### The Drude plasma energy of crystals that contain molybdenum and the search for a target value

Search over 12 crystals that contain molybdenum for a Drude plasma energy of 5.93 eV within 0.20 eV. Method: PBE in GPAW 26.7.0, one candidate per run.

From earlier calculations, the candidates have the following Fermi velocities.

| candidate | structure | mean Fermi velocity (×10⁵ m/s) |
|---|---|---|
| TiMo | CsCl type | 4.06 |
| W2Mo | I4/mmm | 6.96 |
| TaMo | P4/nmm | 7.01 |
| TiAlWMo | F-43m | 2.40 |
| TiMoN | R3m | 3.64 |
| VMoC | P3m1 | 4.50 |
| MoC | WC type | 5.48 |
| TaAlWMo | F-43m | 3.42 |
| AlCuMo2 | P4/mmm | 5.51 |
| ZrMoSi2 | R-3m | 3.20 |
| AlRu2Mo | Heusler | 2.39 |
| NbWMo2 | Heusler | 6.87 |

Earlier results for crystals that contain molybdenum show that those with a higher Fermi velocity mostly have a higher Drude plasma energy. This guides the choice.

1. Start with TiAlWMo: 3.54 eV.
2. Too low. Next is VMoC, whose Fermi velocity is higher (4.50 ×10⁵ m/s). Result: 4.97 eV.
3. By a straight line through the last two results, the target lies at a Fermi velocity of about 5.91 ×10⁵ m/s, so AlCuMo2 (5.51 ×10⁵ m/s) is next: 5.87 eV.

This matches 5.93 eV within the tolerance, so this crystal is the one looked for.